A crystal with a minimum direct gap of 1.14 eV, within 0.20 eV, was sought among 11 crystals that contain nitrogen. The minimum direct gap was calculated for one candidate after another with HSE06@PBE in GPAW 26.7.0. Structural relaxation had been carried out beforehand with PBE.

The mean atomic mass is already known for every candidate and is listed below:

```
candidate	structure	mean atomic mass (u)
Al5GaN6	P3m1	24
YAlGa2N4	P-42m	39
Si2GeSn3N8	Pm	43
GeSn5N8	I-4	56
Ga3AlN4	Cm	37
YGaN2	R-3m	47
AlGa4InN6	P3m1	42
Si3N4	Fd-3m	20
CaCN2	R-3m	20
CaZnIN	R3m	62
Ga5In3N8	P3m1	50
```

For crystals that contain nitrogen, a higher mean atomic mass has been found in earlier results to go mostly with a smaller minimum direct gap. The choice was guided by this.

1. The search was started with Si3N4, which gave 4.69 eV.
2. Too high a result was obtained, and the next candidate, Ga5In3N8, was picked for its higher mean atomic mass of 50 u. Its result is 1.20 eV.

The target of 1.14 eV is met within the tolerance, so this crystal is the one that was sought.